The question is at which share of Pt replaced by Pd the Young's modulus of PtS (P4_2/mmc) reaches 87.7 GPa, within 2.0 GPa. I answered it with r2SCAN calculations in VASP. For this I'm restricted to runs at 0, 25, 50, 75 and 100 %.

At 75 % the first calculation gives 69.0 GPa. That falls short of the target. With only one run the direction is unknown, so I checked 50 %, which gives 79.0 GPa. From a linear estimate on the last two runs, the target should be at about 28 %. I went with 25 %, the nearest option, and it gives 88.7 GPa. That meets the target within the tolerance, after three runs.